VMnB4 (Pmmm): vary biaxial strain in the (100) plane until the mean nearest-neighbour distance is 1.876 Å (tolerance 0.002 Å). Calculated with MACE-MPA-0 using MACE. Runs are available only at -2.4, -1.2, 0, +1.2 and +2.4 %.

Initial setting 0 %, result 1.891 Å.

Because stretching a crystal usually moves its atoms apart, a value that is too high calls for a step toward -1.2 %. Run at -1.2 %: 1.876 Å. That meets the tolerance. No further runs needed.